Goal: find the biaxial strain in its plane at which WMoS4 (single layer) has a minimum direct gap of 1.61 eV, within 0.02 eV. We use LDA (VWN) calculations in FLEUR MaX-R8.1. Before these calculations, all structures had been relaxed with PBEsol. The data set covers 0, +0.75, +1.5 and +2.25 % and no other settings.

We start at 0 %. This gives 1.81 eV. The first run used a setting at one end of the range. Its result was too high. Only settings on one side are left. The next run uses +0.75 % and gives 1.74 eV. A linear estimate from the last two runs gives about +2.14 %. We run at the nearest setting, +2.25 %, and get 1.58 eV. The target lies between the results at +0.75 % and +2.25 %. So the next run is at +1.5 %, between them. It gives 1.66 eV. No setting meets the target. +1.5 % and +2.25 % are neighbours, and the target of 1.61 eV lies between their results. Neither result is within the tolerance. The closest is +2.25 %, with 1.58 eV. A straight line between the two results reaches 1.61 eV at about +1.97 %.